A substitution energy of 3.038 eV, within 0.200 eV, was sought among 8 indium-doped crystals by calculating one candidate at a time with HSE06 in the unnamed code.

The following table gives the distance to the site's neighbours of the candidates, taken from earlier calculations.

| candidate | crystal structure | defect | mean distance to neighbours (Å) |
|---|---|---|---|
| BaLa2PdO5 | P4/mbm | In-doped, cell of 36 atoms | 2.039 |
| TaAl3 | I4/mmm | In-doped, cell of 36 atoms | 2.874 |
| Ba2ZnAsN | P2_1/m | In-doped, cell of 40 atoms | 2.103 |
| ZnHgSn2Sb4 | I-4 | In-doped, cell of 32 atoms | 2.820 |
| IrSn2 | fluorite | In-doped, cell of 24 atoms | 2.787 |
| MoP | WC type | In-doped, cell of 36 atoms | 2.587 |
| Ba3Al3Ga2 | P6_3/mmc | In-doped, cell of 32 atoms | 2.859 |
| BN | wurtzite | In-doped, cell of 72 atoms | 1.914 |

Earlier results for indium-doped crystals show that those with a larger distance to the site's neighbours mostly have a lower substitution energy. This relation was used to guide the choice of candidates.

1. The search was begun with In-doped ZnHgSn2Sb4, for which -0.010 eV was obtained.
2. This result is too low, so a candidate with a smaller distance to the site's neighbours was taken next: In-doped MoP, with a distance to the site's neighbours of 2.587 Å. It gave 4.555 eV.
3. Too high a result led to the choice of a crystal with a larger distance to the site's neighbours, namely In-doped IrSn2 (2.787 Å), which yielded 0.142 eV.

The search for a crystal with a target of 3.038 eV ended without success. It was inferred from the results and from the guiding rule that the distance to the site's neighbours of such a crystal should lie between 2.587 Å and 2.787 Å. No untried candidate was available in this range, and the closest result recorded was In-doped MoP's, at 4.555 eV.